We searched for the pressure that brings the minimum optical phonon frequency of NbW (Cmmm) to 159.28 cm⁻¹ within 0.50 cm⁻¹, using PET-OMat-S in UPET 0.3.1. The possible settings are 0, 3, 6, 9 and 12 GPa, and no others.

Starting at 3 GPa, we obtain 154.63 cm⁻¹.

That is too low, and one run does not show which way to go, so a second run follows at 6 GPa. It gives 157.01 cm⁻¹.

A straight line through the last two runs reaches the target near 8.9 GPa. The nearest available setting, 9 GPa, gives 159.26 cm⁻¹.

This lies close enough to the target of 159.28 cm⁻¹, and the search is complete after three runs.